To find which of 12 crystals of three elements reached a c-axis lattice thermal conductivity at 300 K of 41.2 W/(m K), within 3.0 W/(m K), candidates were calculated singly with PET-OMAD-S in UPET. Previous calculations supplied the starting point, namely the Debye temperature of each candidate, listed here.

```
candidate  structure  elastic Debye temperature (K)
AlGa3P4         P3m1                         416.64
AlIn3P4         P3m1                         314.82
AlGa2N3        I-4m2                         662.82
Al2GaN3         P3m1                         759.32
KBiS2           R-3m                         247.47
Al2GaSb3        P3m1                         262.64
CaMgO2          R-3m                         717.75
MgZn2S3         P3m1                         336.47
CaWO4         I4_1/a                         305.35
GaAlN2          R-3m                         834.03
BPO4             I-4                         690.57
Cd2TeS         P-4m2                         177.24
```

This rule held for crystals of three elements in earlier results: those with a higher Debye temperature mostly had a higher c-axis lattice thermal conductivity at 300 K. It shaped the order of the search. The calculation for Al2GaSb3, the first candidate, gave 31.5 W/(m K). Since the value was below the target, AlIn3P4 was tried next, with a higher Debye temperature of 314.82 K. The result was 22.8 W/(m K). Contrary to the rule of thumb, AlIn3P4 took the value further from the target. The Debye temperature alone did not decide the outcome, and the search continued. Since the value was below the target, AlGa3P4 was tried next, with a higher Debye temperature of 416.64 K. The result was 38.2 W/(m K). This crystal met the target, and the search ended there.